At what thickness of a film with (110) faces does the electron affinity of InP (zinc blende) reach 4.34 eV, within 0.03 eV? Calculations with PBE in CP2K 2026.2 answer this question. The structures used here come from an earlier relaxation with PBEsol. Only the settings 4.2, 10.4, 16.6 and 22.9 Å can be computed.

The first run, at 4.2 Å, gives 3.74 eV. With the first run at the edge of the range and its value too low, one side of the range is closed. The next run is at 10.4 Å. Its value is 4.20 eV.

The last step went the right way but not far enough. The next run, further on at 16.6 Å, gives 4.23 eV. The target is still ahead. The next setting, 22.9 Å, gives 4.32 eV. This value is close enough to the target of 4.34 eV. No further run is needed.